A wanted band gap for CuPb2TeO6 (I4/m): finding the right biaxial strain in the (001) plane

In this example, the biaxial strain in the (001) plane is sought at which the band gap of CuPb2TeO6 (I4/m) reaches 0.92 eV, within 0.02 eV. The question is answered by calculations with r2SCAN in the unnamed code. Runs are restricted to a fixed set of settings, namely -1, 0, +1 and +2 %.

At 0 %, the first run gives 1.03 eV. This value is too high. From a single run it cannot be told in which direction to go, so a second run is made at -1 %. It gives 1.05 eV. Going the other way, the next run is made at +2 %. This is done because the last step led away from the target. It gives 0.67 eV. At 0 % and +2 %, one result is above the target and the other below it. A run at +1 %, between the two, gives 0.93 eV. The difference from the target, 0.92 eV, is now within the tolerance, so the search can be ended. For exactly 0.92 eV, a setting of about +1.04 % would be needed, if the runs are interpolated.